For Sc2Al (P6_3/mmc), the question is which share of Al replaced by In gives a lattice parameter c of 6.0964 Å, within 0.0020 Å. Calculations with PBEsol, run in VASP, are used to answer it. The runs were limited to 0, 8.33, 16.67 and 25 %, and any answer has to be chosen from among these settings.

Run one is made at 16.67 %. It gives 6.1137 Å.

Since the result is too high and a single run gives no direction, the next calculation is at 8.33 %. The result is 6.0977 Å.

This meets the target within the tolerance, and the search stops after two runs.